This search concerns Ba2ZrTiO6 (Fm-3m): which strain along [110] under uniaxial stress brings its maximum zone-centre phonon frequency without LO shift to 762.5 cm⁻¹, within 0.4 cm⁻¹? Each run is a calculation with PET-OMat-S+D3(BJ) in UPET 0.3.1. Runs may be made at 0, +0.5, +1 and +1.5 %. No other settings are possible.

The initial run at 0 % gives a value of 765.2 cm⁻¹. The first value, obtained at the extreme setting, exceeds the target. Only one side is left open, and the next run, with +0.5 %, gives 762.6 cm⁻¹. This value meets the tolerance, and no further runs are needed.